To find the pressure at which GeSnO4 (Cmmm) attains a lattice parameter c of 3.070 Å, within 0.001 Å, we performed a series of PBE calculations with VASP. Since runs are possible only at 0, 2.5, 5 and 7.5 GPa, the answer is restricted to these values.

The first calculation, at 0 GPa, gives 3.091 Å. It is known that pressure usually shortens the lattice parameters. As the current result was too high, this pointed to 5 GPa as the next setting, and the run there gave 3.077 Å.

The straight line defined by the last two results crosses the target at approximately 7.5 GPa, so the next run was made at 7.5 GPa, the nearest available setting. It yields 3.070 Å. The result is thus within the tolerance, and the search concluded after three runs in total.